Goal: find the share of Hf replaced by Nb at which the lattice parameter a of Hf2TeSe3 (P-3m1) reaches 7.5901 Å, within 0.0070 Å. Calculated with r2SCAN+D3(BJ) in VASP. The available settings are 0, 8.33, 12.5 and 25 %. Nothing in between can be run.

First run at 25 %: 7.4491 Å. Too low at the first run, which sat at the edge of the settings. So we can only go one way. The next run uses 12.5 %. Result: 7.5219 Å. By a straight line through the last two points, the target lies at about 0.8 %. The run at 0 %, the closest setting available, gives 7.5904 Å. This is within the tolerance of the target. The search ends.

The runs above, listed in order:

| share replaced (%) | a (Å) |
|---|---|
| 25 | 7.4491 |
| 12.5 | 7.5219 |
| 0 | 7.5904 |